The task is to find the strain along [100] under uniaxial stress at which the transverse strain of Cs2LaTa2O8 (P4/mmm) reaches 0.318 %, to within 0.030 %. Calculations with MACE-MPA-0 in MACE are used to answer it. Runs are limited to -1.6, -0.8, +0.8 and +1.6 %, and no intermediate settings are available.

At +0.8 % the result is -0.148 %.

With the current result too low, the search moves to -1.6 %, because a crystal that is stretched in one direction usually shrinks across it. The new value is 0.318 %. This is within tolerance of the target, so the search ends after two runs.